We run VASP with G0W0@PBEsol at several values of the pressure until the minimum direct gap of TeSO6 (R-3) lies within 0.010 eV of 3.020 eV. A relaxation with PBEsol precedes these calculations and fixes the structures. Runs are possible only at 0, 1.5, 3 and 4.5 GPa, and the search therefore stays within this set.

We begin with a run at 0 GPa. It gives 2.836 eV. The first run uses the outermost setting and returns a value that is too low, so every remaining candidate lies on one side of it. The next run uses 3 GPa and gives 3.023 eV. This is close enough to the target of 3.020 eV, and the protocol ends after two runs.